Pressure as a control on the density of FeF2 (rutile)

We sought the pressure at which the density of FeF2 (rutile) reached 4.36 g/cm³ to within 0.03 g/cm³, using PBE calculations in the unnamed code. The available runs covered 0, 5, 10 and 15 GPa and no other settings.

At 0 GPa, the first result was 4.16 g/cm³. So far the value had been too low. As pressure raises the density, the search continued at 5 GPa, where the result was 4.36 g/cm³. At 5 GPa, with 4.36 g/cm³, the target of 4.36 g/cm³ was met. The search took two runs.